For NaLiTe2 (P6_3/mmc), the biaxial strain in the (0001) plane is varied until the mean nearest-neighbour distance reaches 2.983 Å within 0.001 Å. All runs use PBEsol in VASP 6.6.1. The set of permitted settings is limited to -1.5, -0.75, 0, +0.75 and +1.5 %.

At 0 %, the first run yields 2.989 Å.

The result is too high, and because stretching a crystal usually moves its atoms apart, the search moves to -0.75 %. This run gives 2.983 Å. With this result inside the tolerance, the workflow finishes after two runs.